The target is a surface energy of 2.91 J/m², within 0.02 J/m². The candidates are 14 films that contain indium. One candidate at a time is calculated with PET-OMAD-S in UPET.

Earlier calculations give the mean nearest-neighbour distance of each candidate. The table lists these values.

```
candidate          crystal structure   film  mean nearest-neighbour distance (Å)
In2Ag3BiO6(010)                 C2/m  5.1 Å                                2.054
Sc3In2N5(100)                   C2/m  4.7 Å                                2.051
Ga2InAs2P(100)                  Imm2  8.1 Å                                2.407
AlGaIn2As4(010)                   Cm  6.3 Å                                2.497
AlIn2Sb2As(11-20)               P3m1  9.0 Å                                2.647
TaInSe2(11-20)                 P-6m2  6.8 Å                                2.613
Ca2In(010)                      Pnma  5.3 Å                                3.226
Ga4InAs2P3(010)                   Cm  7.9 Å                                2.377
In2CO(11-20)                   P-6m2  7.7 Å                                2.177
AlGa4InAs6(010)                   Cm  6.1 Å                                2.461
Ga3In2As5(11-20)                 R3m  4.1 Å                                2.453
Ga4InSb2As3(010)                  Cm  4.2 Å                                2.476
InSn(010)                       C2/m  8.4 Å                                3.154
InCuTeS(11-20)                   R3m  6.3 Å                                2.381
```

The choice of candidate follows a rule for films that contain indium. In earlier results, a larger mean nearest-neighbour distance mostly came with a lower surface energy. The first candidate is Ga4InAs2P3(010). Its surface energy comes out as 0.71 J/m². The value is too low. The search moves to a smaller mean nearest-neighbour distance. For Sc3In2N5(100), with 2.051 Å, the result is 2.91 J/m². This crystal is the one that was looked for.